We want to find the strain along a shortest lattice vector under uniaxial stress at which ZrTiSe2S2 (single layer) has a mean nearest-neighbour distance of 2.4724 Å, give or take 0.0005 Å. To find it, we run GFN1-xTB calculations in tblite. The available settings are limited to 0, +0.5, +1 and +2 %.

At 0 %, the first calculation yields 2.4697 Å. Our current value is too low, and stretching a crystal usually moves its atoms apart. The search therefore moves to +0.5 %, which gives 2.4723 Å. The result falls within the tolerance, so the search is finished after two runs.